This search uses PBE in VASP to find out at which strain along [001] under uniaxial stress the uniaxial stress of SiGe5N8 (Pm) comes to 4.394 GPa, within 0.400 GPa. Runs can be done only at -2, -1, +1 and +2 %, and at no other settings.

The first run, at +1 %, gives 2.247 GPa.

The current value is too low. It is known that more stretching needs more tensile stress, so +2 % is the sensible next setting. It gives 4.488 GPa. That is within tolerance of the target, so the search stops here after two runs.